The question was which pressure brings the volume per atom of Ru (hcp) to 13.08 Å³, give or take 0.01 Å³. I answered it with PET-OMAD-S runs in UPET. Keep in mind that the settings are limited to 0, 2, 4 and 6 GPa.

I started at 0 GPa. That gave 13.31 Å³. We are too high at this point. It is known that pressure lowers the volume per atom. That points to 2 GPa, which gives 13.23 Å³. A linear estimate from the last two runs puts the target near 5.8 GPa. I used 6 GPa, the closest setting available. The result was 13.08 Å³. This lies within the tolerance of the target. The search took three runs.